Screen of sheets that contain sulfur by electron affinity

This section looks for a crystal among 9 sheets that contain sulfur whose electron affinity is 5.088 eV, within 0.030 eV. Candidates are calculated one after another with HSE06 in VASP. These calculations start from structures that had already been relaxed with PBEsol. The table below lists the band gap of each candidate, taken from earlier calculations.

```
candidate   band gap (eV)
Sn4TeSe4S3           1.36
Bi2Sb2Te5S           1.05
HfPtS4               2.12
GaS                  3.39
HfS3                 1.94
ZrHfSe2S2            1.16
Zr3SnS8              0.89
Hf3Se5S              1.28
PtSnS4               2.17
```

For sheets that contain sulfur, earlier results suggest that the electron affinity is mostly smaller where the band gap is larger. Candidates are chosen with this in mind.

The first candidate is PtSnS4, and its electron affinity comes out as 4.578 eV.

That is too low, so a crystal with a smaller band gap comes next: Sn4TeSe4S3, with 1.36 eV. It gives 5.070 eV.

The target of 5.088 eV is met by Sn4TeSe4S3, at 5.070 eV, and the search ends after two runs.